AlGaPN (P3m1): finding the thickness of a film with (11-20) faces that gives the wanted ionisation energy

We look for the thickness of a film with (11-20) faces at which the ionisation energy of AlGaPN (P3m1) reaches 5.2 eV, within 0.1 eV, and answer this with WC calculations in GPAW. All structures have already been relaxed with PBEsol, and we use them as they are. We restrict the search to 3.5, 5.2, 6.9 and 8.6 Å, since the setup allows runs at these settings only.

We start at 8.6 Å and get 5.0 eV. At the outermost setting the first run gives a value that is too low. The remaining candidates all lie on one side, and the next run, with 5.2 Å, gives 5.4 eV. With the target bracketed by 5.2 Å and 8.6 Å, we choose 6.9 Å next and obtain 5.2 eV. This lies within the tolerance, and the search closes after three runs.